The question here is which biaxial strain in the (0001) plane brings the in-plane stress of MoP (NiAs type) to 3.66 GPa, with a tolerance of 0.70 GPa. The runs were done with PBEsol in VASP. Only the settings -2, -1, +1 and +2 % are available for runs.

The first run, at −2 %, gives −7.93 GPa.

The value so far is too low. Since more stretching needs more tensile stress, the next run uses +1 %, which gives 3.39 GPa. The result lies within the tolerance, and the search is done after two runs.